To determine at which pressure the lattice parameter a of Ti2CS (P6_3/mmc) comes to 3.1440 Å (within 0.0030 Å), we performed a series of PBEsol calculations with GPAW. Runs can be carried out only at 0, 2.5, 5 and 10 GPa, with no intermediate settings.

We began at 0 GPa, which yields 3.1688 Å. It is known that pressure usually shortens the lattice parameters. As the value reached so far is too high, the search moves to the side this points to, where 2.5 GPa gives 3.1552 Å. According to a linear estimate from the last two runs, the target is reached at about 4.6 GPa. At 5 GPa, the closest available setting, we find 3.1423 Å. Since this is within the tolerance, the search is complete after three runs.